On the choice of strain along [111] under uniaxial stress that gives AlCo (CsCl type) a desired density

We ask what strain along [111] under uniaxial stress brings the density of AlCo (CsCl type) to 6.09 g/cm³, allowing a deviation of 0.01 g/cm³. The answer is sought through calculations with MACE-MPA-0 in MACE. Runs are possible at no settings other than -1, 0, +1 and +2 %, so the question can be answered only to within the spacing of this set.

Starting at 0 %, one obtains 6.16 g/cm³. It is known that stretching a crystal usually lowers its density. With the current value too high, this fixes the side on which the search must continue, and the run with +2 % returned 6.09 g/cm³. This lies within the tolerance, and the search ends here.